Among 8 crystals of space group Fm-3m that contain bismuth, the task is to find one with a maximum zone-centre phonon frequency without LO shift of 153.22 cm⁻¹, within 10.00 cm⁻¹. Candidates were run with PET-OMat-S in UPET 0.3.1, one by one.

Below, each candidate is listed with its bulk modulus as found in earlier calculations.

| candidate | bulk modulus (GPa) |
|---|---|
| Li3Bi | 27.3 |
| Ca6PbBiN2 | 52.6 |
| Sr2MnBiO6 | 126.9 |
| Na3Bi | 18.8 |
| Ca6SnBiN2 | 55.5 |
| Ca6BiSbN2 | 54.5 |
| SrSnBi2O6 | 112.5 |
| AlFe6BiN2 | 89.4 |

Earlier results for crystals of space group Fm-3m that contain bismuth show that those with a higher bulk modulus mostly have a higher maximum zone-centre phonon frequency without LO shift. This guides the choice of the next candidate.

A first calculation for AlFe6BiN2 yields a maximum zone-centre phonon frequency without LO shift of 565.56 cm⁻¹.

Above the target, so the search turns to a lower bulk modulus. For Na3Bi, with a bulk modulus of 18.8 GPa, the result is 147.39 cm⁻¹.

This crystal is the one we were looking for, so the search stops here.